Candidates: 11 crystals of space group P4/mmm. The effective hole mass of each is calculated in turn with PBE in VASP until one reaches 0.623 mₑ within 0.080 mₑ. For each candidate, band gap is already available from earlier calculations:

```
candidate    band gap (eV)
CsRbAu2               0.73
CsRbSn2Cl6            1.01
Rb2LiBiCl6            1.54
Cs4RbI3Br2            3.54
KYHf2O6               3.08
CaPbF4                4.50
SrLi4Te2Br2           2.30
LiAgCl2               1.36
CsLiPb2Cl6            2.26
CsPbI2Cl              1.55
CsSnBr2Cl             0.68
```

Earlier results for crystals of space group P4/mmm show that a larger band gap mostly goes with a larger effective hole mass. This guides the choice among crystals of space group P4/mmm.

The search starts with Rb2LiBiCl6, which gives 2.077 mₑ. Since the value exceeds the target, CsSnBr2Cl is chosen next for its smaller band gap of 0.68 eV. Result: 0.081 mₑ. Joining the last two results by a straight line gives a band gap of roughly 0.91 eV for the target. The closest candidate left is CsRbSn2Cl6, with 1.01 eV. It gives 0.112 mₑ. Since the value falls short of the target, LiAgCl2 is chosen next for its larger band gap of 1.36 eV. Result: 0.660 mₑ. With 0.660 mₑ, LiAgCl2 meets the target of 0.623 mₑ.